Which of these 12 crystals of space group I-4 has a density of 6.907 g/cm³, to within 0.200 g/cm³? We find out by calculating candidates one after another with MACE-MPA-0+D3(BJ) in MACE.

We already have the mean atomic mass for all candidates, as shown in the table.

| candidate | mean atomic mass (u) |
|---|---|
| BaCaTiSnO6 | 44.0 |
| Be2SiGeP4 | 30.3 |
| MgZrHfPbO6 | 59.7 |
| AlPO4 | 20.3 |
| SrZrHfPbO6 | 66.1 |
| BaZrHfPbO6 | 71.0 |
| Zr2SiGeO8 | 34.3 |
| Al4As3PO16 | 25.8 |
| CaZrHfPbO6 | 61.3 |
| LuV2BiO8 | 51.2 |
| Hf2SiGeO8 | 48.8 |
| LuTaSi2O8 | 45.0 |

The choice is guided by earlier results for crystals of space group I-4, where a higher mean atomic mass usually came with a higher density.

Starting with CaZrHfPbO6, we get a density of 7.470 g/cm³. That is too high, so we move to a crystal with a lower mean atomic mass: MgZrHfPbO6, at 59.7 u. It gives 7.645 g/cm³. That went the wrong way. MgZrHfPbO6 does not follow the rule of thumb, which tells us mean atomic mass is not all that counts. On with the search. Since the value is too high, we try LuV2BiO8, which has a lower mean atomic mass of 51.2 u. Result: 6.960 g/cm³. So this is the one, and the search ends here.